## Tuning the mean nearest-neighbour distance of Li5CuSO2 (P4/mmm) through the biaxial strain in the (001) plane

This part of the report searches for the biaxial strain in the (001) plane that gives Li5CuSO2 (P4/mmm) a mean nearest-neighbour distance of 2.040 Å, within 0.001 Å, based on calculations with RPBE in SIESTA. Only the settings -1.2, 0, +1.2 and +2.4 % were available for the runs.

At 0 %, the first calculation gives 2.027 Å. Physics gives a clear hint here: stretching a crystal usually moves its atoms apart. With the value too low, the next setting to try was +1.2 %, and it produced 2.033 Å.

Drawing a straight line through the last two results, the target would be reached at about +2.6 %. The closest setting available is +2.4 %, and it gives 2.040 Å. This meets the target of 2.040 Å within the tolerance, which brought the search to an end.

The following table brings together each of these runs, listed in the order they were done.

| strain (%) | mean nearest-neighbour distance (Å) |
|---|---|
| 0 | 2.027 |
| 1.2 | 2.033 |
| 2.4 | 2.040 |